The formation energy was to come to -0.61 eV/atom, within 0.10 eV/atom, for one of 11 crystals of three elements. The candidates were calculated singly with r2SCAN in the unnamed plane-wave code.

The table below lists the mean nearest-neighbour distance of each candidate, taken from earlier calculations.

\begin{tabular}{lrr}
\hline
candidate & structure & mean nearest-neighbour distance (Å) \\
\hline
Nb3CrN4 & Imm2 & 2.1550 \\
TaAlN & P4/nmm & 2.3084 \\
V6BC3 & Amm2 & 2.0865 \\
Cu6PtRh & P-6m2 & 2.5635 \\
Hf3NbO8 & P4/mmm & 2.1780 \\
Ni4PtSi10 & Immm & 2.3464 \\
Zn2SnO3 & P3m1 & 2.0177 \\
NiCuSi4 & R-3m & 2.3564 \\
YAuO2 & R-3m & 2.0850 \\
TaNb6N7 & R-3 & 2.1414 \\
NiCu4Sn & C2 & 2.5613 \\
\hline
\end{tabular}

Among crystals of three elements, earlier results had shown that the formation energy was mostly higher where the mean nearest-neighbour distance was larger. The candidates were picked with this in mind. The first candidate was Cu6PtRh, with a formation energy of -0.04 eV/atom. The value was above the target. A smaller mean nearest-neighbour distance was needed, and NiCuSi4, at 2.3564 Å, gave -0.04 eV/atom. This was too high, so a crystal with a smaller mean nearest-neighbour distance came next: TaAlN, whose mean nearest-neighbour distance was 2.3084 Å. It gave -0.67 eV/atom. That result was within the tolerance, and the search among the crystals ended with this one.